This protocol describes a search through 10 crystals that contain gold for a maximum zone-centre phonon frequency without LO shift of 639 cm⁻¹, within 20 cm⁻¹. The candidates are calculated one by one with the unnamed plane-wave code at the r2SCAN+D3(BJ) level. For each candidate, the volume per atom is known from previous calculations, as listed here.

| candidate | structure | volume per atom (Å³) |
|---|---|---|
| AuBr | I4_1/amd | 27.972 |
| ScGaAu2Se4 | P-3m1 | 24.331 |
| ScGaAu2S4 | P-3m1 | 20.976 |
| CuAu2PS4 | I-4 | 19.207 |
| Au2C2SN2O | Pm | 17.580 |
| ScAuO2 | R-3m | 13.641 |
| Au5HCl4 | I4/mmm | 23.622 |
| Au5HI4 | I4/mmm | 31.410 |
| AuBS2 | I-42d | 15.779 |
| Au5HBr4 | I4/mmm | 26.820 |

Previous results for crystals that contain gold suggest a rule we can use here: a larger volume per atom mostly comes with a lower maximum zone-centre phonon frequency without LO shift. We pick candidates accordingly.

Run 1: ScGaAu2Se4, which gives 321 cm⁻¹.

Too low. The next candidate should have a smaller volume per atom, so we take ScGaAu2S4, whose volume per atom is 20.976 Å³. Result: 442 cm⁻¹.

From a linear estimate through the two most recent results, the target should lie at a volume per atom of about 15.514 Å³. The next candidate is AuBS2, with 15.779 Å³, and it gives 631 cm⁻¹.

AuBS2 meets the target of 639 cm⁻¹ with 631 cm⁻¹. The search took three runs.